Target mean nearest-neighbour distance of Mg2As2O7 (C2/m): search over biaxial strain in the (010) plane

At which biaxial strain in the (010) plane does the mean nearest-neighbour distance of Mg2As2O7 (C2/m) reach 1.7815 Å, within 0.0006 Å? Calculations with PET-OMat-S in UPET 0.3.1 answer this. No settings other than -3, -1.5, 0, +1.5 and +3 % are available for runs.

The first run, at 0 %, gives 1.7780 Å.

So far the result is too low, and because stretching a crystal usually moves its atoms apart, the search moves to +1.5 %: 1.7811 Å. The result is within the tolerance, and the search stops.